**Selection of a crystal with a given maximum zone-centre phonon frequency without LO shift from a set of crystals of space group P6_3/mmc**

Among 10 crystals of space group P6_3/mmc, the one with a maximum zone-centre phonon frequency without LO shift of 238 cm⁻¹, within 20 cm⁻¹, is sought. The maximum zone-centre phonon frequency without LO shift is calculated for one candidate at a time with PBEsol in Quantum ESPRESSO 7.5. The candidates are listed below together with their mean nearest-neighbour distance, taken from earlier calculations.

```
candidate  mean nearest-neighbour distance (Å)
Pd                                        2.74
ZrOs2                                     2.70
WMoN2                                     2.16
Sc2SO2                                    2.21
Cu3Ir                                     2.56
YCuO2                                     1.92
AlAgO2                                    1.96
TiO2                                      1.81
KO                                        2.12
SrAuSb                                    2.96
```

In earlier results for crystals of space group P6_3/mmc, the mean nearest-neighbour distance and the maximum zone-centre phonon frequency without LO shift mostly change in opposite directions. This relation, limited to crystals of space group P6_3/mmc, served as a guide in the search.

The first candidate is KO, for which a maximum zone-centre phonon frequency without LO shift of 808 cm⁻¹ is obtained.

With the result above the target, SrAuSb is selected next for its larger mean nearest-neighbour distance of 2.96 Å. This yields 157 cm⁻¹.

The straight line through the latest two results reaches the target near a mean nearest-neighbour distance of 2.86 Å. Pd, whose mean nearest-neighbour distance of 2.74 Å is the closest of the remaining candidates, is calculated next and gives 232 cm⁻¹.

This crystal is thus the one sought, and no further candidates were calculated. In total, three runs were made.